### Finding the biaxial strain in the (010) plane that gives CsPbBr3 (Pnma) a target density

Which biaxial strain in the (010) plane brings the density of CsPbBr3 (Pnma) to 5.034 g/cm³, within 0.004 g/cm³? The answer is sought with r2SCAN in VASP. Calculations are available only at the following settings: -1.5, -1, -0.5 and 0 %.

We start at 0 % and obtain 5.006 g/cm³.

The value so far is too low. Since stretching a crystal usually lowers its density, the next run moves to -0.5 %, which gives 5.035 g/cm³.

The search is complete, since the result now meets the target of 5.034 g/cm³ within the tolerance. It used two runs.

Interpolating between the runs puts the exact value of 5.034 g/cm³ at about -0.483 %.